Pressure needed for a target Fermi velocity in MoN (NiAs type)

Target: Fermi velocity of MoN (NiAs type) at 6.837 ×10⁵ m/s ± 0.010 ×10⁵ m/s. Variable: pressure. Method PBE, program Elk. Runs are available only at 0, 2.5, 5, 7.5 and 10 GPa.

Run 1, at 10 GPa: 6.960 ×10⁵ m/s. Result of the first run is above the target. That run already sat at the limit of the range, so the search can only move one way. 7.5 GPa gives 6.912 ×10⁵ m/s. From a linear fit to the last two runs, target near 3.6 GPa. Closest setting 2.5 GPa gives 6.814 ×10⁵ m/s. Target lies between the results at 2.5 GPa and 7.5 GPa. Next run at 5 GPa: 6.864 ×10⁵ m/s. Result: no setting qualifies. Closest is 2.5 GPa with 6.814 ×10⁵ m/s. The target of 6.837 ×10⁵ m/s lies between the values for 2.5 GPa and 5 GPa, two neighbouring settings, and interpolating linearly between them places it at about 3.6 GPa.